Screening crystals of space group P-3m1 for formation energy

Calculations with SevenNet-0 in SevenNet 0.13.0, carried out for one candidate at a time, are used to find which of 10 crystals of space group P-3m1 has a formation energy of -3.203 eV/atom within 0.100 eV/atom.

Each candidate's mean nearest-neighbour distance has been determined in earlier calculations. The values are as follows.

```
candidate   mean nearest-neighbour distance (Å)
Hf2SnO6                                  2.1975
CoNi2Ge6                                 2.4507
Hf2SN2                                   2.2551
AlNi4As3                                 2.4079
LaScAl2O6                                1.9471
Ba3Ti2TaO9                               2.1854
Pb3Se2S                                  3.0628
CoRh                                     2.5141
AlMo4P2C                                 2.3428
Pd3PtTe4                                 2.7833
```

The choice of candidates rests on a trend seen in earlier results for crystals of space group P-3m1, where a larger mean nearest-neighbour distance mostly comes with a higher formation energy.

The first candidate is Hf2SnO6, with a formation energy of -2.818 eV/atom. As the result exceeds the target, the next candidate has a smaller mean nearest-neighbour distance. This is Ba3Ti2TaO9, at 2.1854 Å, which gives -3.100 eV/atom. Since the result is too high, LaScAl2O6 is chosen next for its smaller mean nearest-neighbour distance (1.9471 Å). Its calculation yields -3.150 eV/atom. The result matches the target of -3.203 eV/atom within the tolerance, so this is the crystal that was looked for.